Picking a candidate from crystals of space group P3m1 with a given density

The question is which of 14 crystals of space group P3m1 has a density of 4.54 g/cm³, within 0.30 g/cm³. The density is calculated with PET-OMat-S in UPET, one candidate at a time. The table below gives the known mean atomic mass of each candidate.

```
candidate  mean atomic mass (u)
Zr2WMo3N6                  61.5
NiRhRu2                    90.9
ScGa2B3N6                  25.1
Co3Ni4Ge4                  63.8
CuAuCl2                    82.9
Cd6TeS5                    80.2
Y3Sc2InN6                  46.3
CuAg2Ir3                  142.7
Mg4Te2SeS                  57.9
Ga5BAs6                    67.4
CdPb2SeS2                 111.7
LaZnAuBi2                 163.8
CdHgO2                     86.2
CrMo7N8                    52.2
```

Looking at earlier results for crystals of space group P3m1, the ones with a higher mean atomic mass mostly show a higher density, so the mean atomic mass serves as a guide in the choice.

I started with Co3Ni4Ge4, which gives 8.57 g/cm³. Too high. A lower mean atomic mass should help, so Y3Sc2InN6 is next, with a mean atomic mass of 46.3 u, and it gives 5.75 g/cm³. To bring the value down, the next candidate needs a lower mean atomic mass. That is ScGa2B3N6, with 25.1 u, which gives 4.53 g/cm³. So this crystal is the one, found after three runs.